Among 14 films that contain arsenic, one with an ionisation energy of 5.252 eV, within 0.040 eV, is sought. Candidates are calculated one at a time with LDA in VASP. Earlier calculations give the following values of mean nearest-neighbour distance for the candidates:

| candidate | crystal structure | film | mean nearest-neighbour distance (Å) |
|---|---|---|---|
| In3AsP2(11-20) | P3m1 | 8.3 Å | 2.521 |
| InBAs2(11-20) | R3m | 3.8 Å | 2.132 |
| Hg2AsI(11-20) | R3m | 8.9 Å | 2.583 |
| SrAgAs(11-20) | P6_3/mmc | 8.9 Å | 2.704 |
| Al3AsP2(100) | Imm2 | 5.8 Å | 2.348 |
| B3SbAs2(100) | Imm2 | 3.5 Å | 1.999 |
| Si15As2N18(0001) | – | 7 Å, As at the surface | 1.781 |
| In5SbAs2P2(100) | I-4m2 | 8.6 Å | 2.569 |
| Al2Ga2InAs5(010) | Imm2 | 6.1 Å | 2.456 |
| Al2AsP(11-20) | P3m1 | 7.8 Å | 2.345 |
| B3SbAsP(11-20) | P3m1 | 6.8 Å | 1.997 |
| Ga4SbAsP2(11-20) | – | 8 Å, As at the surface | 2.387 |
| Ga2InSbAs2(11-20) | P3m1 | 6.3 Å | 2.493 |
| LiAsO3(11-20) | R-3 | 9.6 Å | 1.809 |

The choice is guided by earlier results for films that contain arsenic: where the mean nearest-neighbour distance is larger, the ionisation energy is mostly lower.

B3SbAs2(100) comes first and gives 5.383 eV. Too high. Next is Al2AsP(11-20), whose mean nearest-neighbour distance is larger at 2.345 Å, giving 5.861 eV. Al2AsP(11-20) moved the result away from the target, so the mean nearest-neighbour distance is not the only factor. The search continues. To bring the value down, In5SbAs2P2(100) with a larger mean nearest-neighbour distance (2.569 Å) is calculated next: 4.912 eV. A straight line through the last two results puts the target at a mean nearest-neighbour distance of about 2.489 Å. Of those left, Ga2InSbAs2(11-20) comes nearest (2.493 Å) and gives 5.000 eV. A straight line through the last two points calls for a mean nearest-neighbour distance of about 2.275 Å. Al3AsP2(100), whose mean nearest-neighbour distance is 2.348 Å, comes nearest and gives 5.666 eV. The last two results, joined by a straight line, reach the target at a mean nearest-neighbour distance of about 2.438 Å. Of the remaining crystals, Al2Ga2InAs5(010) with 2.456 Å is closest. It gives 5.229 eV. The value falls inside the tolerance, so the search stops with this crystal.